This report follows a search among 14 crystals of space group C2. The target is a mean nearest-neighbour distance of 2.3227 Å within 0.0400 Å, and we calculate each candidate with r2SCAN in VASP 6.6.1. The following table gives the known mean atomic mass for each candidate.

```
candidate	mean atomic mass (u)
LaY3Ta2Nb2O16	50
Ga3AsP2O12	30
Zn2Cu4SiGeS8	46
TiVSi2Ge2	50
SiGe2SnO8	35
Al3GaAg4S8	52
LaYTa2O8	60
Al2GaIn3Sb4As2	92
TiSn2O6	42
Si8GeSn3	54
Cd4IN6Cl	58
ZnCdCu4Sn2S8	58
Mg10TlCd	47
Sc2TaNbO8	41
```

Earlier results for crystals of space group C2 show that those with a higher mean atomic mass mostly have a larger mean nearest-neighbour distance, and this guides the choice.

The first candidate is Si8GeSn3, and its mean nearest-neighbour distance comes out at 2.4429 Å. The result is too high, so we move to a crystal with a lower mean atomic mass: LaY3Ta2Nb2O16, with 50 u. It gives 1.9635 Å. By linear estimate from the last two results, the target lies near a mean atomic mass of 53 u. The closest remaining candidate, Al3GaAg4S8 at 52 u, gives 2.3339 Å. This crystal is the one the search looks for, so it ends here.